## Which pressure gives SiO2 (P4_12_12) the wanted lattice parameter a

This search sought the pressure giving SiO2 (P4_12_12) a lattice parameter a of 4.91 Å, within 0.02 Å. All runs used PBEsol with VASP. Runs were possible only at 0, 1.5, 3 and 6 GPa.

A first calculation at 0 GPa returned 5.05 Å.

It is known that pressure usually shortens the lattice parameters. Because the current value was too high, 3 GPa was chosen next. It gave 4.80 Å.

From a straight line through the last two points, the target lay at about 1.7 GPa. A run at the nearest available setting, 1.5 GPa, returned 4.90 Å.

That met the target of 4.91 Å within the tolerance, which closed the search.